Screening crystals that contain zirconium for a target formation energy

Runs with MACE-MPA-0 in MACE 0.3.16 are made on 12 crystals that contain zirconium, one candidate at a time, to find one with a formation energy of -1.1171 eV/atom to within 0.0900 eV/atom. For each candidate, the mean nearest-neighbour distance from previous calculations is listed below.

| candidate | mean nearest-neighbour distance (Å) |
|---|---|
| ZrTiGe2O6 (Fm-3m) | 2.1370 |
| Zr3GeO8 (P-43m) | 1.9854 |
| MgZrO3 (I4/mcm) | 2.1361 |
| ZrHfSn2O6 (Pmm2) | 2.1212 |
| Zr3HfMo2N6 (P-3m1) | 2.2544 |
| ZrNbCN (P4mm) | 2.2431 |
| ZrTaPC (P4/mmm) | 2.4364 |
| ZrPtP2Cl2 (P2/m) | 2.4202 |
| ZrHf2TiN4 (P2/m) | 2.2319 |
| Ba2ZrTe4 (I4/mmm) | 3.0249 |
| Zr2AlRh4Sb (R-3m) | 2.6640 |
| Sr2ZrHfP4 (Imma) | 2.7474 |

Earlier results for crystals that contain zirconium show that those with a larger mean nearest-neighbour distance mostly have a higher formation energy, which guides the choice here. The first candidate is ZrTaPC, and its formation energy comes out as -0.5450 eV/atom. As the result is above the target, the next candidate should have a smaller mean nearest-neighbour distance. ZrNbCN, at 2.2431 Å, comes out at -1.0432 eV/atom. This crystal meets the target of -1.1171 eV/atom, so no further candidates need checking.